This search concerns SrSe (rock salt) and its lattice parameter a. The target is 6.2178 Å, with a tolerance of 0.0100 Å. The setting to vary is the pressure, and the runs use PBE in VASP. We can run calculations at the following settings only: 0, 2, 4 and 8 GPa.

We begin with a run at 0 GPa. This gives 6.3031 Å.

The current value is too high. From physics, pressure usually shortens the lattice parameters. The search therefore moves to 4 GPa. This run gives 6.1342 Å.

By a linear estimate, the target lies at about 2.0 GPa. We take the nearest available setting, 2 GPa. The result is 6.2112 Å.

This is within the tolerance of the target. The search stops here.